At which strain along [100] under uniaxial stress does the band gap of GaTlTeSe (Fmmm) come to 0.842 eV, within 0.004 eV? We answer this with HSE06@PBE calculations in GPAW. Before these calculations, the structures had been relaxed with PBE. The search is limited to the settings -2, -1, 0, +1 and +2 %.

At 0 %, the first run yields 0.852 eV. The value lies above the target. The direction is not yet known. So we try -1 %, which gives 0.842 eV. This is close enough. The search is complete after two runs.